Question: which pressure brings the volume per atom of TiWS4 (Imma) to 16.319 Å³, within 0.200 Å³? We use PET-MAD-S 1.6 calculations in UPET 0.3.1 to find out. Pick the setting from this list: 0, 5, 10, 15 and 20 GPa. Other values cannot be run.

The search starts at 0 GPa, with a result of 18.553 Å³. The current value is too high. Because pressure lowers the volume per atom, the next setting is 5 GPa. This run gives 17.218 Å³. We draw a straight line through the last two results. It meets the target at about 8.4 GPa. We run at 10 GPa, the closest setting we have, and get 16.372 Å³. This lies within the tolerance. The search took three runs.